A crystal with a set band gap among crystals that contain indium

Which of 14 crystals that contain indium has a band gap of 0.42 eV, within 0.10 eV? The band gap is calculated with PBE in VASP, one candidate at a time. All calculations use structures previously relaxed with PBEsol. The candidates and their known mean atomic masses:

| candidate | structure | mean atomic mass (u) |
|---|---|---|
| Ga2In2Te3Se | Fmm2 | 103.86 |
| InAg3Au | Cm | 127.08 |
| LaIn2SbO6 | R32 | 58.63 |
| Li2ScInO4 | I-4m2 | 29.71 |
| Al3InN4 | C2/m | 31.47 |
| GaInP2 | I-42d | 61.62 |
| In3As2P | Imm2 | 87.55 |
| Al3GaIn4As8 | I-4m2 | 75.58 |
| La6ZnInC2 | P4/mmm | 103.77 |
| Al2Ga3InAs4P2 | P1 | 61.63 |
| ScInO3 | R32 | 41.55 |
| GaInSeS | Pm | 73.89 |
| Al5InN6 | P31m | 27.81 |
| GaInO3 | C2/m | 46.51 |

For crystals that contain indium, earlier results show mean atomic mass and band gap mostly moving in opposite directions. A higher mean atomic mass therefore points to a smaller band gap. Candidate one is GaInO3, at 1.75 eV. The value exceeds the target, which points to a higher mean atomic mass. Al3GaIn4As8, with 75.58 u, gives 0.44 eV. The search ends here. This crystal meets the target of 0.42 eV.